Searching among crystals that contain germanium for a target minimum direct gap

In this section I try to find which of 14 crystals that contain germanium has a minimum direct gap of 1.26 eV to within 0.10 eV, calculating the minimum direct gap of one candidate after another with MS1 in VASP 6.6.1.

The following table summarises the volume per atom of each candidate as known from earlier calculations.

| candidate | structure | volume per atom (Å³) |
|---|---|---|
| Al2GeSe | I-42d | 23.90 |
| GeO2 | Pa-3 | 8.71 |
| GeO2 | rutile | 9.37 |
| Ti3GeO8 | Pmmm | 10.30 |
| Si3GeO8 | Pmmm | 8.23 |
| MgGeAs2 | I-42d | 24.99 |
| Hf3GeO8 | Pmmm | 11.79 |
| GeSn3O8 | Pmmm | 11.61 |
| Si9Ge | I-4 | 20.44 |
| BeGeN2 | I-42d | 9.16 |
| Sc2Ge2O7 | C2/m | 12.66 |
| MgGeN2 | I-42d | 11.68 |
| Zr2HfGeS8 | C222 | 24.48 |
| SiGe | P-6m2 | 21.37 |

Previous results for crystals that contain germanium reveal a tendency for a larger volume per atom to accompany a smaller minimum direct gap, and the candidates were chosen with this in mind.

I started with Hf3GeO8, and its minimum direct gap comes out as 2.02 eV.

The result is too high, which points to a larger volume per atom. The next candidate is therefore Sc2Ge2O7, with a volume per atom of 12.66 Å³, and it gives 4.98 eV.

Contrary to the rule of thumb, the result for Sc2Ge2O7 went away from the target, showing that the volume per atom is not all that counts, and so the search carries on. Because the last result is too high, MgGeAs2 was taken next, as its volume per atom of 24.99 Å³ is larger, and the calculation gives 1.16 eV.

That is within the tolerance, which identifies this crystal as the one being searched for.